### Exercise: matching an ionisation energy within a set of films with (001) faces

Among 8 films with (001) faces, we search for one with an ionisation energy of 5.24 eV within 0.03 eV, calculating each candidate separately with r2SCAN+D4 in VASP 6.6.1. These values were computed on structures relaxed beforehand with r2SCAN.

Earlier calculations give the following values of band gap for the candidates.

| candidate | crystal structure | film | band gap (eV) |
|---|---|---|---|
| CsI(001) | rock salt | 7.8 Å | 4.603 |
| NaHS(001) | P2_1/m | 11.6 Å | 3.977 |
| NaMgSb(001) | P4/nmm | 7.6 Å | 1.770 |
| YbTe(001) | rock salt | 6.2 Å | 2.327 |
| InAs(001) | Pa-3 | 11.1 Å | 0.617 |
| MgH2(001) | rutile | 4.5 Å | 3.675 |
| BaCeO3(001) | Pnma | 12.4 Å | 2.296 |
| LiInSi2O6(001) | C2/c | 5.1 Å | 1.832 |

Earlier results for films with (001) faces show that those with a larger band gap mostly have a higher ionisation energy. This guides the choice of the next candidate.

Starting with NaMgSb(001), the calculation gives an ionisation energy of 3.27 eV.

Too low, then. Next is CsI(001), whose band gap of 4.603 eV is larger, and it yields 5.66 eV.

Next, a linear estimate gives a band gap of about 4.105 eV, and NaHS(001), with 3.977 eV, is the closest candidate left. It gives 5.47 eV.

The last two results, joined by a straight line, point to a band gap of about 3.219 eV. Nearest among those left is MgH2(001) (3.675 eV), which yields 5.25 eV.

With this crystal the search ends after four runs.